**The effective electron mass of crystals that contain nitrogen: finding a suitable crystal**

Among 12 crystals that contain nitrogen, we seek one whose effective electron mass is 0.45 mₑ, to within 0.03 mₑ. Each candidate is calculated in turn with PBEsol, using VASP.

Earlier calculations provide the band gap for every candidate. These values are collected below.

\begin{tabular}{lrr}
\hline
candidate & structure & band gap (eV) \\
\hline
ZnCdC4S4N4 & I-4 & 3.548 \\
Al5GaN6 & P-6m2 & 2.608 \\
HfGeN2O & Cm & 2.576 \\
Mg2SiSnN4 & Ama2 & 0.814 \\
AlN & wurtzite & 4.112 \\
Zr3Si3N8 & Pm & 1.887 \\
BaLi4N2 & I4\_1/amd & 0.692 \\
Y2Sc4GaInN8 & Fmm2 & 0.618 \\
YAl4N5 & Immm & 1.466 \\
CuAg2Se3C3N3 & Cm & 1.661 \\
ZrSi3Ge2N8 & Pm & 2.406 \\
Y3ScSi6N8O6 & Cm & 2.581 \\
\hline
\end{tabular}

Since earlier results for crystals that contain nitrogen show that a larger band gap mostly accompanies a larger effective electron mass, we let the band gap guide the choice.

The first calculation, for Mg2SiSnN4, yields an effective electron mass of 0.20 mₑ. The result falls short of the target. We therefore turn to CuAg2Se3C3N3, whose band gap is larger at 1.661 eV, and obtain 0.45 mₑ. This crystal is therefore the one sought, and the search ends here.